Using SevenNet 0.13.0 with SevenNet-l3i5, we change the biaxial strain in the (001) plane for SiGe4Sn (Imm2) until its density lies within 0.010 g/cm³ of 4.835 g/cm³. Runs can be done only at -2, -1, 0, +1 and +2 %.

Starting point: 0 %, giving 4.880 g/cm³. The current result is too high. Because stretching a crystal usually lowers its density, the step goes to +2 %. It gives 4.786 g/cm³. From a straight line through the last two points, the target lies at about +1.0 %. At +1 %, the nearest available setting, the run gives 4.832 g/cm³. That meets the target 4.835 g/cm³ within the tolerance. Search complete after three runs.

Below are the runs described above, in order of execution.

| strain (%) | density (g/cm³) |
|---|---|
| 0 | 4.880 |
| 2 | 4.786 |
| 1 | 4.832 |